## Finding the biaxial strain in the (001) plane at which KLaTi2O6 (P4/mmm) reaches a target mean nearest-neighbour distance

The task is to bring the mean nearest-neighbour distance of KLaTi2O6 (P4/mmm) to 2.111 Å, within 0.002 Å, by changing the biaxial strain in the (001) plane. Each run is a PBEsol calculation in VASP. We can only run the calculation at -2.4, -1.2, 0, +1.2 and +2.4 %. No other settings are available.

Our first calculation is at 0 %. It yields 2.092 Å. So far the result is too low. Because stretching a crystal usually moves its atoms apart, the next setting is +1.2 %. It gives 2.100 Å. Fit a straight line to the last two points. It predicts the target at about +2.9 %. So we try +2.4 %, which gives 2.110 Å. The result lies within the tolerance of the target value. We stop.